This memo records a search for the biaxial strain in the (010) plane at which TiO2 (Pbcn) reaches a mean nearest-neighbour distance of 1.8641 Å, give or take 0.0007 Å. All runs use PBEsol in VASP 6.6.1. The settings open to me are -1, -0.5, 0, +0.5 and +1 %. Nothing in between can be run.

Starting point: 0 %, with a result of 1.8711 Å. It is known that stretching a crystal usually moves its atoms apart. The value I have is too high, so I stepped to −0.5 % on the appropriate side and obtained 1.8677 Å. A straight line through the last two runs reaches the target at about −1.03 %. The nearest available setting is −1 %, which gives 1.8644 Å. The result is within tolerance of the target, so no further runs are needed. Total: three runs.